We search for the biaxial strain in the (10-10) plane at which the mean nearest-neighbour distance of SiGe (R-3m) reaches 2.4669 Å within 0.0003 Å, using GFN1-xTB calculations in tblite 0.8.0. The available settings are limited to 0, +1, +2 and +3 %.

The search begins at 0 %, which gives 2.4472 Å. So far the result is too low. From physics, stretching a crystal usually moves its atoms apart. This points to +1 %, and the run gives 2.4567 Å. From a straight line through the two most recent runs, the target lies at roughly +2.1 %. At +2 %, the closest available setting, we find 2.4668 Å. The result meets the target of 2.4669 Å within the tolerance, so the search stops after three runs.